### Finding the pressure at which ScTaSn2O6 (Fm-3m) reaches a wanted band gap

The task is to find the pressure that brings the band gap of ScTaSn2O6 (Fm-3m) to 1.75 eV within 0.01 eV. I use PBEsol in GPAW 26.7.0 for each run. I can only carry out calculations at 0, 5, 10 and 20 GPa and at no other setting.

Starting at 20 GPa, I get 1.68 eV. Starting from the extreme setting gave a value that is too low, so I move inward to 5 GPa. The result is 1.75 eV. The result lies within the tolerance, and I end the search.